**Which share of Te replaced by Se gives AgInTe2 (I-42d) the volume per atom we want?**

I want the volume per atom of AgInTe2 (I-42d) to come to 30.941 Å³, within 0.300 Å³, and I search for the share of Te replaced by Se that achieves this with PBEsol calculations in VASP 6.6.1. Keep in mind that the calculations cover just 0, 25, 50, 75 and 100 %. Values in between were not computed.

At 100 %, the first result is 27.314 Å³. Because the first setting was already the last one available in its direction, a value that is too low leaves me with one side to search. I pick 50 % and obtain 30.073 Å³.

A straight line through the last two runs reaches the target at about 34 %. The nearest setting available is 25 %, and it gives 31.504 Å³. No setting reaches the target within the tolerance. The neighbouring settings 25 % and 50 % give results on either side of 30.941 Å³, but neither is close enough. The closest is 25 %, with 31.504 Å³. A straight line between the two results reaches 30.941 Å³ at about 35 %.